Screening crystals that contain silicon for a target density

Which of these 12 crystals that contain silicon has a density of 7.3 g/cm³, within 0.2 g/cm³? The density is calculated with PBEsol in GPAW, one candidate at a time.

Here is the mean atomic mass of every candidate, known beforehand:

| candidate | mean atomic mass (u) |
|---|---|
| ZrHfSiGeS2 (P-4m2) | 72.4 |
| NiPdPtSi (Pmc2_1) | 97.1 |
| Zn2SiSnN4 (Pc) | 41.7 |
| SiGe (P2_1/m) | 50.4 |
| W3MoSi8 (Cmmm) | 72.7 |
| Y2Si2O7 (P2_1/c) | 31.5 |
| Ga2SiS (I-42d) | 49.9 |
| TaW3Si8 (C2/m) | 79.8 |
| Ba3Si2 (P4_32_12) | 93.6 |
| HfSiGeO6 (P2) | 41.7 |
| Si2CO6 (C222) | 18.2 |
| VSiO2 (R-3m) | 27.8 |

For crystals that contain silicon, earlier results point to a rule: a higher mean atomic mass usually means a higher density. That guides the choice of candidates. A first calculation for W3MoSi8 gives a density of 9.0 g/cm³. That is too high, so next comes a crystal with a lower mean atomic mass: SiGe, at 50.4 u. It gives 3.9 g/cm³. The last two results, joined by a straight line, point to a mean atomic mass near 65.3 u. Of the remaining crystals, ZrHfSiGeS2 fits best (72.4 u). Its result is 7.2 g/cm³. This crystal is the one we were after, and the search ends.